### Finding the biaxial strain in the (0001) plane that gives Al4As3P (R3m) the wanted mean nearest-neighbour distance

For Al4As3P (R3m), we search for the biaxial strain in the (0001) plane that gives a mean nearest-neighbour distance of 2.4043 Å, within 0.0030 Å. Each run uses PBEsol in VASP. We can run the calculations only at -3, -1.5, 0, +1.5 and +3 %.

The first run, at 0 %, gives 2.4233 Å. The current value is too high. Physics tells us that stretching a crystal usually moves its atoms apart. On that basis we pick -3 % next and get 2.3897 Å. A straight line through the last two points meets the target at roughly -1.7 %. At -1.5 %, the nearest setting, we get 2.4060 Å. That is within the tolerance, so no further runs are needed.

Here are all of these runs in one table, in the order we ran them.

```
strain (%)  mean nearest-neighbour distance (Å)
0                                        2.4233
-3                                       2.3897
-1.5                                     2.4060
```